I look for a maximum zone-centre phonon frequency without LO shift of 167.17 cm⁻¹, within 20.00 cm⁻¹, among 14 crystals that contain cadmium. Each candidate is calculated separately with PET-OMat-S in UPET.

Known mean atomic mass for all candidates:

```
candidate,structure,mean atomic mass (u)
MgCdCuO3,Cmcm,41.4
MnCdS2,P3m1,57.9
BaCdSeO,Cmcm,86.2
MnZnCdSe3,Imm2,78.3
CdSnSeS,Pmm2,85.5
CdGeAs2,I-42d,83.7
ZnCdSn2O4,Cm,59.9
ZnCdF4,I4_1/a,42.3
TiBeCdPb2,P4/nmm,116.7
Mg3Zn2CdS6,P3m1,42.4
AlCd7,P4/mmm,101.7
Cd3Se2S,I-4m2,87.9
Mg2Cd2TeSe3,Cm,79.7
Cd3Ag2Au3Pd4,P-3m1,130.8
```

Previous results for crystals that contain cadmium link mean atomic mass and maximum zone-centre phonon frequency without LO shift. Those with a higher mean atomic mass mostly have a lower maximum zone-centre phonon frequency without LO shift, and I choose on that basis.

The first calculation, for MnZnCdSe3, gives 214.23 cm⁻¹.

The result is above the target, so the next pick has a higher mean atomic mass. That is BaCdSeO, with 86.2 u, and it gives 521.49 cm⁻¹.

The result for BaCdSeO moved away from the target, against the rule of thumb. So the mean atomic mass is not all that counts. I continue. Since the value was above the target, Cd3Ag2Au3Pd4 was tried next, with a higher mean atomic mass of 130.8 u. The result was 156.15 cm⁻¹.

That is the crystal sought. I needed three runs to find it.